The task is to find the biaxial strain in the (0001) plane at which the minimum optical phonon frequency of Pd2TeSe (P-6m2) reaches 82.2 cm⁻¹, within 1.0 cm⁻¹. We answer this with PET-MAD-S 1.6 calculations in UPET. You can pick from -2, -1, 0, +1 and +2 %, and no other settings are possible for the runs.

Starting at +1 %, we obtain 66.2 cm⁻¹. We are below the target and do not yet know which way to go, so we also run at +2 %. That gives 55.6 cm⁻¹.

We moved away from the target, so the next run is at -1 %, on the other side. It gives 77.6 cm⁻¹. A linear estimate from the last two runs points to about -1.6 %. We take -2 %, the closest available setting, and get 82.5 cm⁻¹. That is close enough to 82.2 cm⁻¹, and the search ends after four runs.